Here we search 13 crystals of space group Fm-3m for a formation energy of −1.607 eV/atom, allowing 0.070 eV/atom either way. Every calculation is a SevenNet-l3i5+D3(BJ) run in SevenNet, made for one candidate before moving on.

From earlier calculations, the mean nearest-neighbour distance of each candidate is already known, as listed below.

| candidate | mean nearest-neighbour distance (Å) |
|---|---|
| Na6AgAuO2 | 2.4849 |
| Rb2KAsF6 | 2.3458 |
| Sr2ZrTiO6 | 2.1511 |
| Ba2TiPbO6 | 2.1917 |
| Na6CdBr8 | 2.8837 |
| Ba2ZrSnO6 | 2.2637 |
| Ba2SnPbO6 | 2.2713 |
| Ba2TiSnO6 | 2.1812 |
| Cs2NaLaBr6 | 3.1114 |
| Li6CdBr8 | 2.7283 |
| Ba2LaSbO6 | 2.2541 |
| Ba2YSbO6 | 2.2280 |
| Cs2NaScF6 | 2.3013 |

Among crystals of space group Fm-3m, a larger mean nearest-neighbour distance has mostly gone with a higher formation energy in earlier results, and this guides which candidate to try.

The first candidate is Rb2KAsF6, whose formation energy comes out at −2.641 eV/atom. The result is below the target. The next candidate should have a larger mean nearest-neighbour distance, and Li6CdBr8, at 2.7283 Å, gives −1.615 eV/atom. So this is the crystal we were seeking, and no further candidates need be examined.